### Searching among crystals that contain antimony for a target mean nearest-neighbour distance

Calculations with PBE+D3(BJ) in VASP 6.6.1 are used to identify which of 13 crystals that contain antimony has a mean nearest-neighbour distance of 2.89 Å, to within 0.04 Å. They are done one candidate at a time. The following table gives the known mean atomic mass of every candidate.

| candidate | mean atomic mass (u) |
|---|---|
| NbSbCl8 (Cmmm) | 50 |
| ZnHgSbI (P3m1) | 129 |
| Mg2SbBr (R3m) | 63 |
| VSbP2Br2 (P-6m2) | 66 |
| Sb10Se3 (R-3m) | 112 |
| BSbN2 (R3) | 40 |
| BiSbSe3 (C2/m) | 114 |
| SbBrO (P4/nmm) | 73 |
| VSbSe4 (P-6m2) | 81 |
| SbI2 (I4/mmm) | 125 |
| Al4B4Sb3AsN4 (P-6m2) | 40 |
| Bi2Sb2Te5Se (Pm) | 138 |
| Al2SbP (P-6m2) | 52 |

Since earlier results for crystals that contain antimony show that a higher mean atomic mass mostly comes with a larger mean nearest-neighbour distance, the candidates are chosen with this in mind.

The search opens with VSbP2Br2. Its mean nearest-neighbour distance is 2.64 Å. Too low. We move to a higher mean atomic mass and take VSbSe4, whose mean atomic mass is 81 u. The result is 2.65 Å. This is too low, so a crystal with a higher mean atomic mass is chosen next: Sb10Se3, with a mean atomic mass of 112 u. It gives 2.90 Å. Since this is within the tolerance, this crystal is the one that was looked for.